This search covers 11 crystals that contain zinc. The goal is a band gap of 2.316 eV within 0.100 eV, and we calculate candidates one at a time using HSE06@PBE in GPAW 26.7.0. All calculations start from structures relaxed with PBE.

The mean atomic mass of each candidate is known beforehand and is shown below.

| candidate | mean atomic mass (u) |
|---|---|
| ZnCd2HgTe4 (I-4) | 125.1 |
| Zn3Cd3Te4Se2 (P3m1) | 100.1 |
| Mg2ZnCdSe4 (Pm) | 67.8 |
| MgZn6CdS8 (P-42m) | 49.1 |
| MgZn2CdO4 (Cm) | 41.4 |
| MgZn5Cd2Te8 (P3m1) | 99.8 |
| MgZnGeO4 (I2_12_12_1) | 32.3 |
| Mg2Zn2CdO5 (Cm) | 37.2 |
| ZnPb2F6 (I4/mmm) | 66.0 |
| SrZnSn2O6 (P4/mmm) | 48.6 |
| ZnCd2TeSeS (Pmn2_1) | 88.1 |

For crystals that contain zinc, earlier calculations suggest that the mean atomic mass and the band gap tend to move in opposite directions: a higher mean atomic mass mostly means a smaller band gap. That guides which candidate to try. The first candidate is MgZn6CdS8, and its band gap comes out as 3.022 eV. The result is too high, so the next mean atomic mass should be higher. ZnPb2F6 has 66.0 u. It gives 5.597 eV. The result for ZnPb2F6 moved away from the target, against the rule of thumb, so the mean atomic mass is clearly not all that counts. We carry on with the search. Being too high, this points towards a higher mean atomic mass. The candidate ZnCd2HgTe4, with a mean atomic mass of 125.1 u, gives 0.986 eV. A straight line through the last two results puts the target at a mean atomic mass of about 108.1 u. Of the candidates left, Zn3Cd3Te4Se2 comes nearest (100.1 u), and it gives 0.857 eV. This time the rule of thumb did not hold: Zn3Cd3Te4Se2 took us further from the target. So the mean atomic mass is not all that matters here. The search goes on. As the result falls short of the target, the next candidate should have a lower mean atomic mass. Mg2ZnCdSe4, with 67.8 u, gives 2.378 eV. That matches the target of 2.316 eV, and the search ends after five runs.